Search for a target formation energy among crystals of space group P4/mmm that contain lead

Using PET-OMAD-S in UPET 0.3.1, the formation energy of 12 crystals of space group P4/mmm that contain lead is calculated one candidate at a time until one lies within 0.040 eV/atom of -0.428 eV/atom. For each candidate, the volume per atom from earlier calculations is given in the table.

| candidate | volume per atom (Å³) |
|---|---|
| Li2AlPb | 18.40 |
| SnPb3S4 | 25.22 |
| CsNaPb2Br6 | 40.07 |
| CsNaPb2I6 | 48.19 |
| Na2Li4HgPb | 20.41 |
| Cs2SnPbBr6 | 39.32 |
| Y6GaPbB2 | 24.29 |
| CaPbTe2 | 32.50 |
| SnPbTeSe | 29.96 |
| CaSnPb2 | 27.82 |
| Y2InPdPb4 | 24.70 |
| HgPbTeS | 26.94 |

Since earlier results for crystals of space group P4/mmm that contain lead mostly pair a larger volume per atom with a lower formation energy, the candidates are chosen accordingly. The search begins with Na2Li4HgPb. Its formation energy is -0.251 eV/atom. The result exceeds the target. The next candidate therefore has a larger volume per atom: Y2InPdPb4 (24.70 Å³), which gives -0.417 eV/atom. The crystal matches the target value -0.428 eV/atom within the tolerance, which ends the search.